The change in volume per atom of Al2SbAs (P-4m2) as a function of pressure

We want to find the pressure at which Al2SbAs (P-4m2) has a change in volume per atom of -4.238 %, to within 0.200 %. The calculations use r2SCAN in GPAW. Calculations can be done at 1, 2, 3 and 4 GPa and at no other settings.

A first run at 2 GPa comes out at -2.861 %. The value is too high, and one run alone does not show the direction, so we add a run at 3 GPa. Result: -4.145 %. This lands close enough to -4.238 %, and we stop.